# Adjusting the share of Cu replaced by Ag to obtain a chosen Poisson's ratio for CuI (zinc blende)

This study searches for the share of Cu replaced by Ag that brings the Poisson's ratio of CuI (zinc blende) to 0.384, to within 0.004, using PET-OMAD-S calculations in UPET 0.3.1. Only the settings 0, 25, 50, 75 and 100 % were available for the runs.

At 75 %, the first calculation gives a value of 0.407. As the result is too high and the direction of change is not yet known, we try 25 % next and obtain 0.382.

This meets the target of 0.384 within the tolerance, so the search stops after two runs. By interpolation between the results, a value of exactly 0.384 corresponds to about 29.0 %.